The task: find one of 13 crystals that contain aluminium whose formation energy is -0.691 eV/atom, within 0.040 eV/atom. We calculate candidates one by one with PBEsol in VASP 6.6.1.

For all candidates the mean atomic mass is known in advance. Here it is:

| candidate | structure | mean atomic mass (u) |
|---|---|---|
| MgZrAlRu | F-43m | 60.9 |
| TiAl2 | Cmmm | 33.9 |
| TiTaAl8Co2 | Imm2 | 46.9 |
| Al4Ga3As2P5 | R3m | 44.4 |
| AlGaIn2O6 | P-3m1 | 42.2 |
| AlIn5As4N2 | Pmm2 | 77.4 |
| Al2CuAg | P-3m1 | 56.3 |
| YAl4Ni3 | Im-3m | 46.6 |
| Al2Ga3InAs3N3 | P31m | 53.7 |
| AlGa3SbAs3 | Pmm2 | 72.8 |
| ScAl4InN6 | C2/m | 29.3 |
| Al2GaInBN5 | R3m | 31.9 |
| Ca2AlSb | Amm2 | 57.2 |

The choice follows a trend from earlier results for crystals that contain aluminium: a higher mean atomic mass mostly comes with a higher formation energy.

We start with AlIn5As4N2. The result is -0.101 eV/atom. This is too high. So we pick a crystal with a lower mean atomic mass: MgZrAlRu, with 60.9 u. It gives -0.274 eV/atom. We need a lower value, so we move to a lower mean atomic mass. YAl4Ni3 has 46.6 u and gives -0.079 eV/atom. The result for YAl4Ni3 moves away from the target. This goes against the rule of thumb. So the mean atomic mass is not all that counts. The search goes on. We need a lower value, so we move to a lower mean atomic mass. ScAl4InN6 has 29.3 u and gives -1.122 eV/atom. The linear estimate gives a mean atomic mass of about 36.4 u. Of the crystals left, TiAl2 lies nearest, at 33.9 u. We get -0.439 eV/atom. The last two results give a linear estimate: a mean atomic mass of about 32.2 u. We take Al2GaInBN5, at 31.9 u, as the nearest remaining candidate. It gives -0.689 eV/atom. That matches the target of -0.691 eV/atom, and we stop here after six runs.